## Finding the biaxial strain in the (10-10) plane that gives BaZrN2 (R-3m) a target in-plane stress

The aim of this search is to find the biaxial strain in the (10-10) plane at which the in-plane stress of BaZrN2 (R-3m) reaches −2.42 GPa, within 0.40 GPa. Each run is a MACE-MPA-0 calculation in MACE 0.3.16. Calculations are possible at -1.6, -0.8, +0.8 and +1.6 %. Settings in between these values are not covered.

The first run, at −1.6 %, gives −4.94 GPa.

So far the value is too low. It is known that more stretching needs more tensile stress, and this points to −0.8 % as the next setting. The run there returns −2.37 GPa. This result is within the tolerance, so the search ends here.